For NbAs (I4_1md) we ask which biaxial strain in the (100) plane gives an in-plane stress of -7.95 GPa within 0.70 GPa. The answer comes from a series of PBE calculations carried out in ABINIT. Our choice is restricted to -3, -1.5, +1.5 and +3 %, because these are the only settings at which a run can be done.

We start at -1.5 % and obtain -3.63 GPa. So far the result is too high. We know that more stretching needs more tensile stress, and this tells us which side to move to. The next setting is -3 %, and it gives -7.54 GPa. This is close enough to -7.95 GPa, so the search is complete after two runs.